## Finding the pressure that gives Zr2HfO6 (Immm) the right density

This search looks for the pressure that brings the density of Zr2HfO6 (Immm) to 8.072 g/cm³, to within 0.020 g/cm³, using PBEsol in VASP 6.6.1. Runs are available at 0, 4, 8, 12 and 16 GPa and at no other settings.

A first calculation at 0 GPa yields 7.848 g/cm³. It is known that pressure raises the density. Since the value found so far is too low, the search shifts accordingly to 4 GPa, where the result is 7.966 g/cm³.

Fitting a straight line to the last two points puts the target near 7.6 GPa. At 8 GPa, the nearest setting available, the result is 8.079 g/cm³. The result sits close enough to the target to count as a hit, and the search finishes after three runs.